Which pressure gives Y2AgO4 (I4/mmm) a lattice parameter c of 10.801 Å, within 0.030 Å? Runs with PET-OMAD-S in UPET 0.3.1 settle the question. Calculations are available only at the following settings: 0, 4, 8 and 16 GPa.

Starting at 4 GPa, the value comes out as 11.212 Å.

It is known that pressure usually shortens the lattice parameters. As the value is too high, the search moves to 16 GPa and obtains 10.786 Å.

The target of 10.801 Å is thus met within the tolerance, and the search stops here.